One candidate at a time, the density is calculated with PBE in VASP until one of 10 crystals of space group P4/nmm gives 4.190 g/cm³ within 0.300 g/cm³.

Candidates with their known mean atomic mass:

| candidate | mean atomic mass (u) |
|---|---|
| Si2P | 29.05 |
| Se | 78.97 |
| PtGe | 133.86 |
| In6As | 109.12 |
| ReSbN | 107.33 |
| GaMo | 82.84 |
| PtReB | 130.70 |
| GeBi5O | 161.93 |
| WS | 107.95 |
| Cd4Se | 105.72 |

Guide for the search: in crystals of space group P4/nmm, earlier results pair a higher mean atomic mass mostly with a higher density.

1. For Si2P, calculated first, the result is 2.930 g/cm³.
2. Being below the target, this result points to a crystal with a higher mean atomic mass. Se, whose mean atomic mass is 78.97 u, gives 4.245 g/cm³.

That matches the target within tolerance. The search ends with this crystal.